**Dependence of the Fermi velocity of Hf (hcp) on shear strain between [0001] and [11-20]**

For Hf (hcp), the shear strain between [0001] and [11-20] is varied until the Fermi velocity lies within 0.010 ×10⁵ m/s of 3.943 ×10⁵ m/s. The Fermi velocity at each setting is calculated with revPBE in SIESTA. Runs are available only at 0, +1.5, +3 and +4.5 %.

The search starts at 0 %, where the value is 4.085 ×10⁵ m/s.
The first result, obtained at the outermost setting, exceeds the target. All remaining settings therefore lie in one direction, and the next run, with +3 %, gives 3.947 ×10⁵ m/s.
The result matches the target of 3.943 ×10⁵ m/s within the tolerance, so the search stops after two runs.